Which of the crystals that contain zinc has the wanted band gap

Which of 15 crystals that contain zinc reaches a band gap of 1.76 eV, within 0.10 eV? revPBE calculations in FLEUR test one candidate at a time. All crystal structures had been relaxed with another method, PBEsol, before these runs. Below, the mean atomic mass of each candidate, known in advance.

| candidate | mean atomic mass (u) |
|---|---|
| ZnGeN2 (P3m1) | 41.51 |
| ZnO (zinc blende) | 40.69 |
| MgZnCd2O4 (P3m1) | 47.31 |
| MgZnO2 (P4/mmm) | 30.42 |
| RbZnF3 (cubic perovskite) | 41.57 |
| La6ZnPbC2 (P4/mmm) | 113.01 |
| Mg3ZnO4 (Pm-3m) | 25.29 |
| ZnCd5Se6 (P-3m1) | 91.77 |
| NaZnP (P4/nmm) | 39.78 |
| YZn (CsCl type) | 77.14 |
| LaZn (CsCl type) | 102.14 |
| ZnO (P4_2/mnm) | 40.69 |
| CeZn5 (P6/mmm) | 77.84 |
| Zn4Ag2AuPt (Pmmm) | 108.66 |
| MgZn4Se2S3 (R3m) | 53.99 |

The choice is guided by earlier results for crystals that contain zinc: a higher mean atomic mass has mostly come with a smaller band gap. Starting with ZnGeN2, the calculated band gap is 0.00 eV. Since the result falls short of the target, the next candidate is chosen with a lower mean atomic mass. This is Mg3ZnO4, with a mean atomic mass of 25.29 u, and its calculation yields 2.38 eV. From the last two results, a straight line points to a mean atomic mass near 29.52 u. MgZnO2 is nearest among those left, with 30.42 u, and gives 1.71 eV. The result meets the target of 1.76 eV, which ends the search with this crystal.